Finding the share of Si replaced by Ge at which Si (diamond) has the Debye temperature we want

Take Si (diamond). We change its share of Si replaced by Ge until the Debye temperature is 486.5 K, within 10.0 K. The calculations are PET-MAD-S 1.6, done in UPET. Nothing between the listed points is computed. The available settings are 0, 25, 62.5, 87.5 and 100 %.

First try: 0 %. That gives 596.5 K. With the extreme setting yielding an excessive value in the first run, the remaining candidates all lie on a single side. The subsequent calculation at 62.5 % returns 384.1 K.

Use the last two points for a linear estimate. That gives about 32 %. The available setting nearest to it is 25 %, with 490.2 K. This is close enough to 486.5 K. We are done, after three runs.

Every run described above is in the next table. The rows follow the order of the runs.

| share replaced (%) | elastic Debye temperature (K) |
|---|---|
| 0 | 596.5 |
| 62.5 | 384.1 |
| 25 | 490.2 |